The question is which of the 12 films that contain manganese reaches a net spin moment per atom of 0.4 μB within 0.1 μB. Each candidate gets its own calculation with r2SCAN in the unnamed plane-wave code. The geometries come from an earlier relaxation with PBE.

Earlier calculations give the density of states near the Fermi level for each candidate. They are listed below.

```
candidate,crystal structure,film,DOS within 0.2 eV of the Fermi level (states/eV per atom)
Mn2WB4(010),Immm,4.6 Å,0.51
TaMn(100),Cmmm,11.1 Å,0.96
Mn2Fe5Ni7(001),–,"9 Å, Mn at the surface",0.82
MnSn2Te6(001),–,"8 Å, Sn at the surface",0.41
MnCo2Pd(110),P4mm,7.8 Å,0.60
MnFeB8(110),P2/m,7.5 Å,0.22
Mn2AlSb(001),P2_1,14.8 Å,0.56
MnAlNiSi(110),F-43m,8.0 Å,0.62
NbMnSi2Ge2(100),–,"8 Å, Si at the surface",0.44
Mn2Fe3B5(010),–,"7 Å, Mn at the surface",0.43
Mn4Al6Co5Ni5(110),–,"10 Å, Mn at the surface",0.52
MnCuAs(010),Pnma,5.5 Å,0.49
```

In films that contain manganese, density of states near the Fermi level and net spin moment per atom mostly rise together, according to earlier results. So a higher density of states near the Fermi level points to a larger net spin moment per atom. This guides the choice. The search starts with Mn4Al6Co5Ni5(110), whose net spin moment per atom is 1.1 μB. That is too high. The next candidate has a lower density of states near the Fermi level. It is MnSn2Te6(001), at 0.41 states/eV per atom, and it gives 0.3 μB. This is the crystal that was sought. The search ends.